For Nb2AsP (Cm), we search for the strain along [100] under uniaxial stress that gives a mean nearest-neighbour distance of 2.5413 Å, within 0.0006 Å. Each run uses PET-OMAD-S in UPET 0.3.1. The workflow accepts only -2, -1, 0, +1 and +2 % as settings, so the answer has to come from this list.

We begin with 0 %, which gives 2.5369 Å. With the value too low, we turn to +1 %, because stretching a crystal usually moves its atoms apart. This run gives 2.5393 Å. Fitting a straight line to the last two runs puts the target near +1.8 %. We take +2 %, the closest setting, which yields 2.5409 Å. This meets the target of 2.5413 Å: +2 % gives 2.5409 Å, after three runs in all.